## A search among crystals of space group P-4m2 for a given band gap

This search looks among 11 crystals of space group P-4m2 for one with a band gap of 1.608 eV, within 0.100 eV. Candidates are calculated one by one with r2SCAN in the unnamed code. Earlier calculations give the formation energy of each candidate. The table lists these values.

| candidate | formation energy (eV/atom) |
|---|---|
| HgPbS2 | −0.3037 |
| YTaO4 | −3.3270 |
| Cd2TeSe | −0.6496 |
| TiPt2Mo5 | −0.2449 |
| ZnPbS2 | −0.6196 |
| Si3SnO8 | −2.5441 |
| Al2GaBiSb4 | −0.0710 |
| Al3AgAs2Se2 | −0.6685 |
| HfTiTe4 | −0.4944 |
| Ta2AgSb3 | 0.0442 |
| GaInSb2 | −0.2205 |

Earlier results for crystals of space group P-4m2 show a trend. Those with a higher formation energy mostly have a smaller band gap. We use this to guide the choice. The first candidate is TiPt2Mo5. Its band gap comes out at 0.000 eV. This is under the target. Next is Al3AgAs2Se2, with a lower formation energy of −0.6685 eV/atom. The result is 1.655 eV. This crystal meets the target. The search took two runs.